We look for the number of layers at which CuCl (P4_2/ncm) has a minimum direct gap of 2.353 eV. A result within 0.020 eV of this counts as a match. All runs use PBE+D3(BJ) in GPAW 26.7.0. The settings available to us are limited to 1, 2, 3 and 4 layers, so the search has to stay within these values.

The search starts at 4 layers, where the result is 2.247 eV. With 2 layers, the next run gives 2.351 eV. We chose this setting because the first run, made at one end of the range, gave a value that was too low, which leaves only the settings on one side. We have reached 2.353 eV within the tolerance, and the search ends here.